## Which of the crystals that contain tellurium has the wanted degree of spin polarisation near the Fermi level

Among 9 crystals that contain tellurium, we search for a degree of spin polarisation near the Fermi level of 14.1 %, with a tolerance of 1.0 %. The degree of spin polarisation near the Fermi level is calculated for one candidate after another, with PBE in GPAW 26.7.0. The crystal structures were relaxed with rev-vdW-DF2 before these calculations. The mean atomic mass of each candidate is already known. It is listed below.

| candidate | structure | mean atomic mass (u) |
|---|---|---|
| FeCuTeO | P4/nmm | 65.75 |
| NbFeTe4 | P2/m | 109.86 |
| VWTe3Se | P3m1 | 116.09 |
| Cr2TeBr2O | Pmm2 | 67.90 |
| VTeSe | P-6m2 | 85.84 |
| VWTe2Se2 | P-6m2 | 107.99 |
| VWTe2S2 | P-6m2 | 92.35 |
| Cr2TeSe | P4mm | 77.64 |
| NbFeTe2Se2 | P2/m | 93.65 |

I used a trend from earlier results for crystals that contain tellurium. In these, a higher mean atomic mass mostly comes with a lower degree of spin polarisation near the Fermi level. For VTeSe, the first candidate, we get 27.2 %. The value is too high, so the next crystal needs a higher mean atomic mass. We try NbFeTe2Se2 (93.65 u) and get 34.9 %. With NbFeTe2Se2, we got further from the target. This does not fit the rule of thumb. The mean atomic mass is only part of the story. The search continues. Since the result is too high, we look for a higher mean atomic mass. VWTe2Se2 has 107.99 u. Its result is 13.7 %. This is within the tolerance of the target. So this is the crystal we were looking for.